Bi2Te2Se (single layer): biaxial strain in its plane required for a target maximum zone-centre phonon frequency without LO shift

The task is to find the biaxial strain in its plane that brings the maximum zone-centre phonon frequency without LO shift of Bi2Te2Se (single layer) to 165 cm⁻¹, within 1 cm⁻¹, with PET-MAD-S 1.6 calculations in UPET. Runs could be performed at -0.8, 0, +0.8 and +1.6 % and at no other settings.

A first calculation at 0 % gives 169 cm⁻¹. This is too high, and a single run does not show which way to go, so a second run is made at −0.8 %. It gives 173 cm⁻¹. A linear estimate from the last two runs puts the target near +0.80 %. The closest setting available is +0.8 %, which gives 165 cm⁻¹. With this value inside the tolerance, no further runs are needed.